Task: find the biaxial strain in the (100) plane that brings the density of Cu4SiGeTe6 (Cm) to 6.00 g/cm³ (tolerance 0.01 g/cm³). Method: HSE06, program: the unnamed code. The calculations are restricted to the settings -2.4, -1.6, -0.8 and 0 %.

The first run, at -1.6 %, gives 5.94 g/cm³. The value so far is too low. Since stretching a crystal usually lowers its density, the next run uses -2.4 %. It gives 6.00 g/cm³. This meets the target 6.00 g/cm³ within the tolerance. The search ends, having taken two runs.